Which of the single layers has the wanted in-plane Young's modulus

Here I look among 9 single layers for one with an in-plane Young's modulus of 55.1 N/m within 1.0 N/m, calculating each candidate in turn with PET-OMat-S in UPET.

Here is the mean nearest-neighbour distance of each candidate as known from earlier calculations.

| candidate | mean nearest-neighbour distance (Å) |
|---|---|
| CuSnO2 | 2.025 |
| VSe2 | 2.510 |
| SbBrO | 2.568 |
| SnBiSbTe4 | 3.100 |
| PtSe2 | 2.529 |
| VTe2 | 2.705 |
| Si | 2.247 |
| PbBr2 | 3.081 |
| SiGeCS | 1.973 |

I choose using a trend from earlier results for single layers: where the mean nearest-neighbour distance is larger, the in-plane Young's modulus is mostly lower.

For Si, my first candidate, I obtain 66.3 N/m.

Too high. I move to a larger mean nearest-neighbour distance and choose VSe2 (2.510 Å), which gives 57.4 N/m.

I draw a straight line through the last two results. It meets the target at a mean nearest-neighbour distance near 2.578 Å, so I take SbBrO, with 2.568 Å, and get 86.9 N/m.

With SbBrO I went further from the target, contrary to the rule of thumb. The mean nearest-neighbour distance alone does not decide the matter, and I go on. To bring the value down I need a larger mean nearest-neighbour distance, so I calculate SnBiSbTe4 (3.100 Å) and find 54.5 N/m.

The result is within the tolerance, so this is the crystal I wanted.